Here we ask which of 11 crystals of two elements comes within 0.0300 Å of a mean nearest-neighbour distance of 2.5448 Å. Calculations with PBEsol in SIESTA are run for one candidate after another. We already know the mean atomic mass of all candidates, as the following table shows.

```
candidate    structure  mean atomic mass (u)
CuO           P4_2/mnm                    40
HfO2            P2_1/c                    70
Cu3Ge       Cu3Au type                    66
CrGa4            Im-3m                    66
NbSi              Cmmm                    60
WAs             I4_1md                   129
BN         zinc blende                    12
WO2             rutile                    72
Ge4Sn            I-4m2                    82
NbN           wurtzite                    53
Ag2Au        CdI2 type                   138
```

Earlier results for crystals of two elements show that those with a higher mean atomic mass mostly have a larger mean nearest-neighbour distance as well. We use this to guide the choice among the candidates.

The first candidate is NbN, and its mean nearest-neighbour distance comes out at 1.9779 Å. Too low. The next candidate should have a higher mean atomic mass, so we pick Ge4Sn, with 82 u, and get 2.5439 Å. This is the crystal that meets the target, found after two runs.